Runs with vdW-DF2 in SIESTA determine at which number of layers the band gap of WTe2 (P6_3/mmc) equals 1.05 eV, within 0.01 eV. The crystal structures come from a prior relaxation with r2SCAN+rVV10. Our setup supports runs at 1, 2, 3 and 4 layers only.

At 3 layers, the first calculation yields 0.99 eV.

The value lies below the target. A single run gives no direction, so we try 1 layer next and obtain 1.09 eV.

Since the runs at 1 layer and 3 layers bracket the target, we try 2 layers in between and obtain 1.05 eV.

This value falls within the tolerance, and the search concludes.

The runs described above appear below in the order in which they were carried out.

```
layers  band gap (eV)
3                0.99
1                1.09
2                1.05
```